# Searching among crystals of three elements for a chosen effective hole mass

The task is to pick out, from 10 crystals of three elements, one that has an effective hole mass of 1.578 mₑ within 0.050 mₑ. We calculate the effective hole mass for a single candidate at a time with PBEsol, run in CP2K 2026.2.

The table below lists the minimum direct gap of all candidates, taken from calculations done earlier.

```
candidate  structure  minimum direct gap (eV)
Zn4Te3S           Cm                      0.5
Ca3SeO2        P-3m1                      1.6
YAlO3           R-3c                      5.1
HfZnO3           R32                      3.5
SrAg2S2     I4_1/amd                      1.9
GaAlP2           R3m                      1.7
Sr5Se4O       I4/mmm                      1.8
PbTeO3        P2_1/m                      2.1
Ca2Ta2O7       Fd-3m                      2.3
TiSiC2           R3m                      1.4
```

Earlier results for crystals of three elements show that those with a larger minimum direct gap mostly have a larger effective hole mass as well, and we can use this to guide our choice.

A first calculation for Ca3SeO2 gives 0.500 mₑ. That falls short of the target, so we move to a larger minimum direct gap and calculate HfZnO3 (3.5 eV). The result is 1.612 mₑ. So this is the crystal we were looking for, with a result close enough to 1.578 mₑ. The search took two runs.